Picking a crystal by linear thermal expansion coefficient at 300 K from among crystals of the WC type

Our goal is to find, among 9 crystals of the WC type, a crystal with a linear thermal expansion coefficient at 300 K of 4.22 ×10⁻⁶/K, to within 0.40 ×10⁻⁶/K. The linear thermal expansion coefficient at 300 K is calculated with PBEsol in VASP, one candidate at a time. The table below lists the bulk modulus for each candidate, taken from earlier calculations.

| candidate | bulk modulus (GPa) |
|---|---|
| ZrTe | 105.40 |
| TiS | 156.52 |
| AlCu | 121.85 |
| WB | 306.52 |
| NbN | 338.74 |
| TaC | 310.90 |
| VN | 362.64 |
| NbC | 287.43 |
| MgPt | 134.76 |

Earlier results give a useful rule for crystals of the WC type: where the bulk modulus is higher, the linear thermal expansion coefficient at 300 K is mostly smaller. We let this guide the choice. First up is NbC, with a linear thermal expansion coefficient at 300 K of 6.55 ×10⁻⁶/K. The result exceeds the target. The next choice, NbN, has a higher bulk modulus of 338.74 GPa and gives 4.18 ×10⁻⁶/K. This is the one, so we stop the search here.